**Finding, among crystals of the CsCl type, a crystal that meets a required maximum zone-centre phonon frequency without LO shift**

We seek, among 9 crystals of the CsCl type, a crystal with a maximum zone-centre phonon frequency without LO shift of 105.48 cm⁻¹ to within 6.00 cm⁻¹. Each candidate is calculated in turn with LDA, using VASP 6.6.1. As a starting point, the following table lists the mean nearest-neighbour distance for each candidate, as known from earlier calculations.

| candidate | mean nearest-neighbour distance (Å) |
|---|---|
| TaNb | 2.83 |
| YTl | 3.20 |
| MnAu | 2.68 |
| MnPd | 2.60 |
| MgAg | 2.81 |
| TiCu | 2.60 |
| NaI | 3.39 |
| ZnNi | 2.44 |
| AlNi | 2.46 |

Earlier results for crystals of the CsCl type show that those with a larger mean nearest-neighbour distance mostly have a lower maximum zone-centre phonon frequency without LO shift. This guides the choice among the candidates. For the first candidate, AlNi, the maximum zone-centre phonon frequency without LO shift is found to be 308.58 cm⁻¹. As the last result is too high, we move to YTl, whose mean nearest-neighbour distance is larger at 3.20 Å, and obtain 105.53 cm⁻¹. This meets the target 105.48 cm⁻¹ within the tolerance, and the search among the crystals concludes after two runs.